# Screening aluminium-doped crystals that contain oxygen for a set value of change in volume per atom

The search concerns 9 aluminium-doped crystals that contain oxygen. The aim is to find one with a change in volume per atom of 3.859 % ± 0.100 %, calculating the candidates one at a time with SevenNet-0 in SevenNet 0.13.0.

Values of the distance to the site's neighbours from earlier calculations are given below for all candidates.

| candidate | crystal structure | defect | mean distance to neighbours (Å) |
|---|---|---|---|
| Y2TaNbO8 | C2 | Al-doped, cell of 24 atoms | 2.46 |
| SiGe3O8 | C2/m | Al-doped, cell of 36 atoms | 1.92 |
| ScFeBi2O6 | R3 | Al-doped, cell of 40 atoms | 1.98 |
| Cd2SnO4 | Pbam | Al-doped, cell of 28 atoms | 2.07 |
| GeSnO4 | P2/c | Al-doped, cell of 24 atoms | 1.93 |
| Mg3Zn2CdO6 | P3m1 | Al-doped, cell of 36 atoms | 1.83 |
| SiGeO4 | I-4 | Al-doped, cell of 30 atoms | 1.75 |
| Si2GeO6 | C2 | Al-doped, cell of 36 atoms | 1.75 |
| NbGaO4 | C2/m | Al-doped, cell of 36 atoms | 1.94 |

Earlier results for aluminium-doped crystals that contain oxygen show that those with a larger distance to the site's neighbours mostly have a smaller change in volume per atom. This guides the choice. Al-doped GeSnO4 is calculated first and gives a change in volume per atom of 0.183 %. The value lies below the target. Next comes Al-doped SiGeO4, which has a smaller distance to the site's neighbours, namely 1.75 Å, and gives 3.878 %. The target was 3.859 %. This crystal meets it within the tolerance, so the search stops here.